HfTi3O8 (Cm): matching a target mean nearest-neighbour distance by adjusting the pressure

We want to find the pressure that brings the mean nearest-neighbour distance of HfTi3O8 (Cm) to 1.84 Å, give or take 0.01 Å, using PBE in VASP. Runs can be done at 0, 5, 10 and 20 GPa, but not at any setting in between or beyond.

We start at 0 GPa and get 1.87 Å.

So far the value is too high. Since pressure usually brings the atoms closer together, the next setting to try is 10 GPa, which gives 1.84 Å.

This result is close enough, so no further runs are needed.